Here, 12 crystals that contain hafnium are candidates, and the task is to find one whose effective hole mass is 0.50 mₑ, within 0.09 mₑ. Effective hole mass is calculated for each in turn with r2SCAN in VASP 6.6.1.

Each candidate's band gap, known from earlier calculations, is given in the following table.

| candidate | band gap (eV) |
|---|---|
| HfGe3O8 (P-42m) | 2.44 |
| ZrHf3O8 (Pm-3m) | 3.97 |
| HfAlAu (half-Heusler) | 0.82 |
| ZrHfO4 (Pmmm) | 4.08 |
| CaHfN2 (I4_1/amd) | 0.53 |
| HfSiGe2O8 (Pmmm) | 2.23 |
| ZrHfSiGeO8 (I-4m2) | 5.44 |
| HfPdSn (half-Heusler) | 0.49 |
| HfTiS4 (Pc) | 0.59 |
| HfZnO3 (R3c) | 4.25 |
| HfGeO4 (P2_1/c) | 3.31 |
| HfSiSe4 (I4_1/amd) | 1.10 |

In earlier results for crystals that contain hafnium, crystals with a larger band gap mostly show a larger effective hole mass, and the candidates are chosen accordingly.

The first candidate is ZrHfSiGeO8, with an effective hole mass of 2.69 mₑ. HfSiSe4 follows, as its band gap of 1.10 eV is smaller and the last result was too high. The result is 0.85 mₑ. Too high. Next comes HfPdSn, whose band gap is smaller at 0.49 eV, and it gives 0.46 mₑ. That value lies within the tolerance, and the search among crystals ends here after three runs.